**Which of the crystals that contain chlorine has the wanted maximum zone-centre phonon frequency without LO shift**

Which of 15 crystals that contain chlorine has a maximum zone-centre phonon frequency without LO shift of 225.07 cm⁻¹, to within 10.00 cm⁻¹? The maximum zone-centre phonon frequency without LO shift is calculated with PBE+D3(BJ) in the unnamed code, one candidate at a time. The mean nearest-neighbour distance of every candidate is already known from earlier calculations. The values are these.

```
candidate	structure	mean nearest-neighbour distance (Å)
LuTlAsCl	R3m	2.8225
MgZnCl4	C2/m	2.4796
Cu2WP2Cl2	Fmm2	2.2730
Sc2PBrCl2	P2/m	2.4822
Li3AgAuCl5	Imm2	2.5096
MgCdCl4	C2/m	2.5418
Cd2BiCl	R3m	2.8287
HfNCl	R-3m	2.3214
Cd2PCl	R3m	2.5377
Ti2Cd2P3Cl3	C2/m	2.4858
Cd2AsCl	P3m1	2.6196
HfCl4	C2/c	2.3838
AlCl3	C2/m	2.3309
Au2BrCl	I4_1md	2.3485
Hg2AsCl	R3m	2.6373
```

For crystals that contain chlorine, earlier results link a larger mean nearest-neighbour distance with a lower maximum zone-centre phonon frequency without LO shift in most cases. That trend steers the choice of candidate.

The search starts with Cd2PCl, whose maximum zone-centre phonon frequency without LO shift comes out at 296.14 cm⁻¹. Above the target, so the search moves to a larger mean nearest-neighbour distance. Hg2AsCl, with 2.6373 Å, gives 186.80 cm⁻¹. On a linear estimate the target needs a mean nearest-neighbour distance of about 2.6024 Å. Among the remaining candidates, Cd2AsCl is closest at 2.6196 Å. Its result is 207.60 cm⁻¹. The result falls short. Choosing a smaller mean nearest-neighbour distance leads to MgCdCl4 (2.5418 Å), which gives 295.16 cm⁻¹. The search stops here without a result. The target was 225.07 cm⁻¹. Going by the rule and the values gathered, the mean nearest-neighbour distance should lie between 2.5418 Å and 2.6196 Å, yet no candidate still to be tried falls within those bounds. Cd2AsCl came closest, at 207.60 cm⁻¹.